For SiO2 (C222_1), which biaxial strain in the (100) plane gives a band gap of 6.297 eV, within 0.010 eV? Each run is a PBEsol calculation in GPAW 26.7.0. The geometries come from an earlier relaxation with r2SCAN. The calculations can be done at -4.5, -3, -1.5 and 0 % and at no other setting.

Start at 0 %. Result: 6.369 eV. A value that is too high at an end setting leaves one direction open. The search takes that direction. -1.5 % gives 6.301 eV. The target was 6.297 eV. This result is within the tolerance, so the search ends.